At which pressure does the lattice parameter a of MgGeO3 (R-3) reach 4.918 Å, within 0.002 Å? Calculations with PBEsol in VASP answer this. Runs can be made at 0, 1.5, 3 and 6 GPa only.

The first run, at 0 GPa, gives 4.962 Å. The last result was too high. In general, pressure usually shortens the lattice parameters. This led to 3 GPa as the next setting, with a result of 4.939 Å. A straight line through the last two runs reaches the target at about 5.7 GPa. The nearest available setting is 6 GPa. It gives 4.918 Å. The result lies within the tolerance. No further runs were needed.